## Exercise: finding a target minimum direct gap among crystals that contain silicon

The task is to find, among 15 crystals that contain silicon, one with a minimum direct gap of 3.4 eV within 0.1 eV. Candidates are calculated one after another using PBEsol in FLEUR. The crystal structures had been relaxed with r2SCAN before these calculations were carried out. The mean atomic mass needs no calculation, as it is known for all candidates. It is shown in the table below.

| candidate | mean atomic mass (u) |
|---|---|
| NbRhSi (half-Heusler) | 74.6 |
| SiGe (zinc blende) | 50.4 |
| Si2Sn (Imm2) | 58.3 |
| Si7Ge (P-4m2) | 33.7 |
| SrAlSiH (P3m1) | 35.9 |
| HfSi2GeO8 (Immm) | 36.3 |
| Si2GeSnO8 (Cmmm) | 31.3 |
| Si3N4 (Fd-3m) | 20.0 |
| Ca2SiGeO6 (Fm-3m) | 27.7 |
| BaSiO3 (cubic perovskite) | 42.7 |
| SiGe (wurtzite) | 50.4 |
| Si2GeSnO8 (P-1) | 31.3 |
| Ba2SiGeO6 (Fm-3m) | 47.1 |
| Si5Ge (P3m1) | 35.5 |
| ZrSiC2 (R3m) | 35.8 |

For crystals that contain silicon, previous calculations suggest that as the mean atomic mass rises, the minimum direct gap tends to fall. We choose the next candidate on that basis. We start with Si2GeSnO8 (P-1). Its minimum direct gap is calculated to be 2.6 eV. Too low. A lower mean atomic mass should help, so Si3N4 is next, with a mean atomic mass of 20.0 u. It gives 3.3 eV. That is within the tolerance, so the search ends here after two runs.